### Strain along [100] under uniaxial stress required for a target transverse strain in Sc4Al3GaN8 (Pm)

For Sc4Al3GaN8 (Pm), the strain along [100] under uniaxial stress is varied until the transverse strain is within 0.04 % of 0.22 %. The runs use PBEsol in VASP. Results can be obtained for -2, -1, +1 and +2 %, and for no setting in between or beyond.

The first run, at +2 %, gives −0.41 %.

The next run uses −1 % and gives 0.22 %. It was chosen because the value so far is too low and a crystal that is stretched in one direction usually shrinks across it.

This run is within the tolerance. No further settings are tried.